**Screening crystals of space group R-3m for a target band gap**

Using LDA in SIESTA 5.4.2, we calculate the band gap of one candidate after another from 11 crystals of space group R-3m until one comes within 0.05 eV of 0.26 eV. The calculations use structures that had previously been relaxed with PBEsol.

The mean atomic mass is already known for every candidate and is listed in the table below.

<table>
<tr><th>candidate</th><th>mean atomic mass (u)</th></tr>
<tr><td>ScAlN2</td><td>24.99</td></tr>
<tr><td>ZrTaNb2N4</td><td>64.25</td></tr>
<tr><td>Sc3InN4</td><td>38.21</td></tr>
<tr><td>CoPd</td><td>82.68</td></tr>
<tr><td>YSc2In2N5</td><td>47.85</td></tr>
<tr><td>Sc4GaN5</td><td>31.96</td></tr>
<tr><td>Y3AlN4</td><td>43.72</td></tr>
<tr><td>ZrNbC2</td><td>52.04</td></tr>
<tr><td>TiTaNb2N4</td><td>58.83</td></tr>
<tr><td>HfTaNb2N4</td><td>75.16</td></tr>
<tr><td>Ba3Zr2Nb2O12</td><td>51.17</td></tr>
</table>

Within crystals of space group R-3m, earlier calculations suggest that a higher mean atomic mass usually comes with a smaller band gap. That tendency guides which candidate is tried next.

1. The first candidate is ScAlN2, whose band gap comes out as 0.62 eV.
2. That is too high, so the next candidate is a crystal with a higher mean atomic mass: Sc4GaN5, whose mean atomic mass is 31.96 u. It gives 0.24 eV.

Since this agrees with 0.26 eV, the crystal sought has been found, after two runs.